Task: find the biaxial strain in the (001) plane at which the volume per atom of Ti4Co4NiRu (P4/mmm) reaches 13.23 Å³, within 0.02 Å³. Calculations with PET-OMat-S in UPET answer this. The available settings are limited to -1.5, -0.75, 0, +0.75 and +1.5 %. No other values can be run.

Run 1 is at 0 %: 12.97 Å³. Stretching a crystal usually gives it more volume. As the value is too low, +1.5 % is the next setting to try. It gives 13.23 Å³. With this result inside the tolerance, the search ends. It took two runs.